## Screening films that contain tin for a crystal with a given electron affinity

Among 11 films that contain tin, we look for an electron affinity of 5.751 eV, within 0.090 eV, by computing one candidate at a time with PBE in Quantum ESPRESSO 7.5.

Earlier calculations provide the mean nearest-neighbour distance of each candidate, listed in the following table.

```
candidate	crystal structure	film	mean nearest-neighbour distance (Å)
ZnSnN2(11-20)	R3m	6.8 Å	1.9962
SnSiO4(010)	–	10 Å, O at the surface	1.8629
SnS2(001)	Fd-3m	5.3 Å	2.4979
ZnSnO3(100)	C2/m	18.9 Å	1.9843
GeSn4Te4Se(11-20)	R3m	6.6 Å	2.8013
SnPbO2(110)	Imma	5.9 Å	2.1847
SnPb2Se2S(11-20)	P3m1	4.3 Å	2.7449
CdSnP2(11-20)	R3m	4.2 Å	2.4775
MgSnBi2(11-20)	R3m	9.7 Å	2.8932
Sn5Se3S2(11-20)	R-3m	4.2 Å	2.7156
Sn3Te2(010)	P2_1/m	6.0 Å	2.9367
```

The choice of candidates follows a trend seen in earlier results for films that contain tin. In these, a larger mean nearest-neighbour distance usually comes with a smaller electron affinity. We start with CdSnP2(11-20) and obtain an electron affinity of 4.179 eV. To bring the value up, we move to SnSiO4(010), which has a smaller mean nearest-neighbour distance (1.8629 Å). Its result is 5.736 eV. With this result inside the tolerance, the search identifies this crystal and concludes after two runs.